The question is which of 14 crystals that contain aluminium reaches a minimum direct gap of 1.263 eV within 0.100 eV. Calculations with mBJ in VASP address one candidate at a time. Structures: relaxed with PBEsol prior to these calculations. Known mean atomic mass for all candidates:

```
candidate    structure  mean atomic mass (u)
Al4AsP3          P-43m                    34
AlInAs2            R3m                    73
AlGa2Sb3          Imm2                    89
Al2GaAsP2         P3m1                    43
AlNO4           P3_221                    17
AlGa5N6             Cm                    38
AlP        zinc blende                    29
AlInCu2O4         C2/m                    42
SrZrAl2O6       P4/mmm                    33
Al4SbAs3           R3m                    57
AlB3As4          P-43m                    45
AlGaAg2O4         C2/m                    47
AlAgO2        P6_3/mmc                    42
AlIn2Sb3            Cm                   104
```

Among crystals that contain aluminium, a higher mean atomic mass mostly goes with a smaller minimum direct gap, according to earlier results. The search uses this.

Candidate 1, AlGa5N6: minimum direct gap 3.409 eV. A candidate with a higher mean atomic mass should bring the value down. The next one is AlInAs2, whose mean atomic mass is 73 u, and it gives 1.421 eV. Above target. AlGa2Sb3, whose mean atomic mass is higher at 89 u, gives 1.242 eV. This crystal matches the target of 1.263 eV. The search ends after three runs.